Search of point defects in crystals that contain indium for a wanted defect formation energy

Which of these 11 point defects in crystals that contain indium has a defect formation energy of 1.9 eV, give or take 0.3 eV? One candidate at a time, PET-OMat-S calculations in UPET 0.3.1 answer that.

For each candidate, the outward shift of the neighbours is available from earlier calculations:

| candidate | crystal structure | defect | mean outward shift of neighbours (Å) |
|---|---|---|---|
| GaInAsP | C222 | P-on-As antisite, −2.4% biaxial strain in the (110) plane, cell of 32 atoms | −0.064 |
| Sc6InN7 | Immm | Sc vacancy (site 1 of 3), cell of 27 atoms | 0.151 |
| In2CuO4 | spinel | In vacancy, cell of 27 atoms | 0.204 |
| Ga3In2N5 | R3m | N vacancy (site 3 of 5), cell of 29 atoms | −0.101 |
| AlGa2InAs4 | Pm | Ga-on-Al antisite, cell of 32 atoms | 0.011 |
| Sc4In3N7 | R-3m | N vacancy (site 1 of 4), cell of 41 atoms | 0.104 |
| ScAl2InN4 | I-4 | N vacancy, cell of 31 atoms | 0.004 |
| GaInAs2 | P3m1 | As-on-In antisite, cell of 36 atoms | −0.020 |
| AlIn2SbAs2 | P3m1 | Al-on-Sb antisite, cell of 24 atoms | −0.110 |
| Al4InN5 | R-3m | Al vacancy (site 2 of 2), cell of 39 atoms | 0.089 |
| ScGaIn2O6 | R3 | Ga-on-In antisite (site 2 of 2), cell of 40 atoms | −0.115 |

Among point defects in crystals that contain indium, a larger outward shift of the neighbours mostly goes with a higher defect formation energy, at least in earlier results. That is a useful guide here.

First up is the Sc vacancy in Sc6InN7, which gives 9.2 eV.

Since the result is above the target, I picked the Ga-on-In antisite in ScGaIn2O6, with a smaller outward shift of the neighbours of −0.115 Å, and got −0.3 eV.

Drawing a straight line through the last two points, the target sits near an outward shift of the neighbours of −0.053 Å. The closest remaining candidate is the P-on-As antisite in GaInAsP at −0.064 Å, which gives −0.1 eV.

Since the result is below the target, I picked the Ga-on-Al antisite in AlGa2InAs4, with a larger outward shift of the neighbours of 0.011 Å, and got 0.3 eV.

With the last result too low, the Al vacancy in Al4InN5 follows (outward shift of the neighbours 0.089 Å, which is larger), and it gives 7.3 eV.

Unfortunately the search came up empty. What I have so far, combined with the rule used to pick candidates, says the wanted outward shift of the neighbours lies between 0.011 Å and 0.089 Å. None of the untried candidates falls in that range. Closest was the Ga-on-Al antisite in AlGa2InAs4, at 0.3 eV.